The aim here is a lattice parameter c of 10.555 Å for YGeSbS4 (I-4m2), to within 0.010 Å, by adjusting the pressure. Each trial is a calculation with LDA in CP2K 2026.2. It helps to keep in mind that the calculations cover just 0, 1, 2 and 3 GPa, and nothing beyond these settings.

A first calculation at 0 GPa yields 10.635 Å. With the current result too high, physics offers a clear hint: pressure usually shortens the lattice parameters. Following that hint, the search moves to 2 GPa, which gives 10.523 Å. If the result changed in a straight line, the target would lie at about 1.4 GPa. The run at 1 GPa, the nearest available setting, gives 10.578 Å. Here the search comes up empty. The results for 1 GPa and 2 GPa lie on either side of 10.555 Å, and there is no setting between them to try. Neither is within the tolerance, though 1 GPa is the closer one, with 10.578 Å. Joining the two results with a straight line gives an estimate of about 1.4 GPa.